### Which biaxial strain in the (0001) plane gives SiC (P6_3mc) the wanted volume per atom

Goal: a volume per atom of 10.9 Å³ for SiC (P6_3mc), within 0.1 Å³, by choice of biaxial strain in the (0001) plane. The runs are done with PBE in CP2K. The calculations can be set up for the following settings and no others: 0, +1.2, +2.4 and +3.6 %.

We start at 0 % and obtain 10.5 Å³. It is known that stretching a crystal usually gives it more volume. The value so far is too low, so the next run uses +2.4 %, with a result of 10.9 Å³. The value is close enough to the target, so the search ends after two runs.